Which of 15 crystals of two elements has a bulk modulus of 134 GPa, within 4 GPa, is determined by calculating the bulk modulus of one candidate at a time with PBE+D3(BJ) in CP2K. The volume per atom of each candidate is known from earlier calculations and is listed below.

```
candidate	structure	volume per atom (Å³)
CdS	wurtzite	25.60
InTe	C2/m	31.02
AlSb	zinc blende	29.21
CdO	rock salt	13.38
Tl2Te5	I4/m	34.67
InP	WC type	21.27
Cu2O	Pn-3m	13.02
InP	zinc blende	25.78
Ba3Ge2	P4_32_12	34.80
Sb2Te3	R-3m	32.05
Ba3Si	P6_3/mcm	55.01
InAs	zinc blende	28.80
ZnO	wurtzite	12.16
SnC	rock salt	14.06
SnAs	rock salt	23.86
```

Within crystals of two elements, earlier results associate a larger volume per atom mostly with a lower bulk modulus, which guides the choice.

The first calculation, for AlSb, gives 53 GPa. With the value too low, the next choice is ZnO, whose volume per atom of 12.16 Å³ is smaller. The calculation gives 134 GPa. With this result the target of 134 GPa is met within the tolerance, and the search among the crystals ends here.